The goal here is to find, among 13 crystals of four elements, one with a shear modulus of 52.66 GPa, within 3.00 GPa. Candidates were calculated one after another with PET-MAD-S 1.6 in UPET 0.3.1. The mean nearest-neighbour distance of each candidate is known from earlier calculations and listed below.

| candidate | structure | mean nearest-neighbour distance (Å) |
|---|---|---|
| AlGa2As2N | I-4m2 | 2.25 |
| Li4Zn4Sb3P | P-43m | 2.58 |
| KYCdAs2 | Cmc2_1 | 2.87 |
| Al3GaInSb5 | Imm2 | 2.69 |
| YV2InO8 | I-4 | 1.82 |
| Cs4LiAgBi2 | C2/m | 3.35 |
| AlGaIn2N4 | P3m1 | 1.99 |
| BaLaAuSi3 | Amm2 | 2.70 |
| Al2Ga2InSb5 | R3m | 2.68 |
| MgCdHg2Se4 | Pmm2 | 2.62 |
| MgHg2Te2Se | P3m1 | 2.72 |
| Zr2TaSi3C6 | P3m1 | 1.98 |
| TaWSi2Ge2 | C2/m | 2.68 |

Earlier results for crystals of four elements show that those with a larger mean nearest-neighbour distance mostly have a lower shear modulus. This guides the choice of the next candidate. The first candidate is MgHg2Te2Se, whose shear modulus comes out at 8.97 GPa. Below the target, so the search turns to a smaller mean nearest-neighbour distance. For AlGa2As2N, with a mean nearest-neighbour distance of 2.25 Å, the result is 51.82 GPa. The search is finished: this is the crystal that was sought, found after two runs.